Calculations with PET-OMat-S, performed with UPET 0.3.1, are used to establish at which thickness of a film with (10-10) faces the mean nearest-neighbour distance of ZrTi2 (P6/mmm) comes to 2.69 Å within 0.01 Å. The settings open to calculation are restricted to 4, 8.1, 12.1 and 16.1 Å.

The starting point is 16.1 Å, for which 2.78 Å is found. The first run was made at the outermost setting available, and the value it gave lies above the target. Only settings on one side therefore remain, and the next run is made at 12.1 Å, which gives 2.77 Å. The last step went in the right direction but not far enough, so the next run is made at 8.1 Å. It gives 2.75 Å. The change was in the right sense but insufficient. A run further on, at 4 Å, follows and yields 2.69 Å. The deviation from the target of 2.69 Å is within the tolerance, so the search stops here, after four runs in all.